Runs with PET-OMAD-S+D3(BJ) in UPET 0.3.1 search for the pressure that brings the c-axis lattice thermal conductivity at 300 K of Al2SbP (P-4m2) to 18.7 W/(m K), within 0.4 W/(m K). The available settings are 0, 1, 2 and 4 GPa, and nothing in between can be run.

A first calculation at 0 GPa returns 26.7 W/(m K). Already at an end of the range, the first run gave a value that is too high. That leaves settings on one side only. Next is 1 GPa, which gives 25.2 W/(m K). Right direction, too short a step. Moving on to 2 GPa gives 23.3 W/(m K). Drawing a straight line through the last two results puts the target at about 4.4 GPa. The run at 4 GPa, the nearest setting, gives 18.7 W/(m K). That is within the tolerance of the target, so the search ends.